B6P5N (Cm): shear strain between [100] and [010] required for a target band gap

The task is to find the shear strain between [100] and [010] that brings the band gap of B6P5N (Cm) to 1.89 eV, within 0.01 eV, with HSE06@PBE calculations in GPAW. All structures used here had previously been relaxed with r2SCAN. Runs could be performed at 0, +1.5, +3 and +4.5 % and at no other settings.

Starting at 0 %, the result is 2.03 eV. The value from the first run, made at an extreme setting, exceeds the target. With the search thus confined to one side, +3 % follows and gives 1.89 eV. With this value inside the tolerance, no further runs are needed.